The question for Y2ZnPt (P4/mmm) is at which biaxial strain in the (001) plane its Fermi velocity reaches 4.44 ×10⁵ m/s, within 0.02 ×10⁵ m/s. We answer it with PBE calculations in the unnamed plane-wave code. We cannot choose the setting freely, because runs are possible only at -0.5, 0, +0.5 and +1 %.

A first calculation at 0 % yields 4.56 ×10⁵ m/s.

This value lies above the target. One run alone does not tell us in which direction to go, so we try +1 % next and obtain 4.76 ×10⁵ m/s.

From a straight line through the two latest points, the target should lie near -0.60 %. The closest setting available, -0.5 %, yields 4.43 ×10⁵ m/s.

With this value inside the tolerance, the search is complete after three runs.